The aim is to find the biaxial strain in the (100) plane at which Al2Cu (I4/mcm) has an in-plane stress of 1.091 GPa, to within 0.200 GPa. Each run uses SevenNet-0 in SevenNet. Results can be obtained at -2.4, -1.2, +1.2 and +2.4 %, but not at intermediate settings.

A first calculation at +1.2 % yields 0.630 GPa. The current result is too low, and more stretching needs more tensile stress. This points to +2.4 % as the next setting. The run there gives 1.083 GPa. This is within the tolerance, and the search ends.